This part records a search among 13 crystals that contain zinc for a formation energy of -0.81 eV/atom, within 0.09 eV/atom. Each candidate was calculated on its own with PBE in SIESTA.

The mean atomic mass of each candidate was already known. I list it below.

```
candidate	structure	mean atomic mass (u)
CdZnS2	P4/mmm	60.5
Zn2SeS	Cm	60.4
ZnWO3	R-3c	59.4
ZnAl2Se4	Aem2	62.2
ZnAu	NiAs type	131.2
Mg3ZnSi2Ge2N8	P1	28.2
Zn4SnO5	R3m	46.0
La2ZnNiO6	R-3	49.8
ZnAlPd	half-Heusler	66.3
Mg3ZnO4	Imma	25.3
MgZn2GeO4	P-42m	36.5
ZnSnTeSe	P3m1	97.7
MgZn2	P6_3/mmc	51.7
```

Among crystals that contain zinc, the earlier calculations mostly pair a higher mean atomic mass with a higher formation energy. I applied this rule only to crystals that contain zinc when choosing the next candidate.

First I calculated Mg3ZnSi2Ge2N8 and got -0.91 eV/atom. That is too low, so I moved to a crystal with a higher mean atomic mass: MgZn2GeO4, at 36.5 u. It gave -1.52 eV/atom. Here MgZn2GeO4 went the wrong way, contrary to the rule of thumb. Clearly more than the mean atomic mass matters, and I went on from there. To bring the value up, I turned to a crystal with a higher mean atomic mass. That was ZnAl2Se4, at 62.2 u, which gave -0.83 eV/atom. Since this result is within the tolerance, I stopped here. This is the crystal the search was for.